This search looked for the pressure that brought the band gap of SrTe (rock salt) to 1.46 eV, with a tolerance of 0.01 eV, using LDA in SIESTA 5.4.2. Calculations could be carried out only at 0, 1, 2 and 4 GPa.

At 0 GPa, the first run gave 1.76 eV. A value that was too high came from the first run, which had used the setting at the end of the range. The search therefore continued with 2 GPa on the only side left, and this run gave 1.61 eV.

From the last two runs, a linear estimate placed the target near 4.0 GPa. The nearest available setting, 4 GPa, gave 1.47 eV. The result lay close enough to the target of 1.46 eV, so the search stopped here.